# Finding the biaxial strain in the (0001) plane at which HfSnSe2S2 (P3m1) reaches a given volume per atom

Using PBE+D3(BJ) in VASP 6.6.1, we search for the biaxial strain in the (0001) plane at which the volume per atom of HfSnSe2S2 (P3m1) lies within 0.06 Å³ of 23.55 Å³. Only the settings -3.6, -2.4, -1.2 and 0 % are open to calculation, so the search proceeds over this list alone.

Our first run is made at -2.4 %, and it gives 22.69 Å³.

So far the value is too low. Since stretching a crystal usually gives it more volume, the next setting should lie on the side that corrects this, and we therefore try 0 %, which gives 23.51 Å³. The result is within the tolerance of the target, so we stop here, having made two runs.